We look for the pressure that gives H12C20S (P-1) a minimum direct gap of 0.95 eV, within 0.02 eV, using HSE06+D3(BJ) calculations in VASP 6.6.1. Before these calculations, the structures had been relaxed with another method, rVV10. You may choose from 0, 1, 2 and 3 GPa, and no other settings are possible.

We start at 0 GPa and obtain 1.26 eV. Since the starting setting was an extreme one and its result came out too high, the search can only move in one direction. Trying 1 GPa gives 1.12 eV. Next, a linear estimate from the last two runs gives about 2.2 GPa, so the run is made at 2 GPa. It gives 1.03 eV. The last two runs, joined by a straight line, point to about 2.9 GPa. At 3 GPa, the nearest setting available, the result is 0.95 eV. This result lies within the tolerance, and the search ends here.

In the table that follows, the runs described above are given in the same order as they were run.

| pressure (GPa) | minimum direct gap (eV) |
|---|---|
| 0 | 1.26 |
| 1 | 1.12 |
| 2 | 1.03 |
| 3 | 0.95 |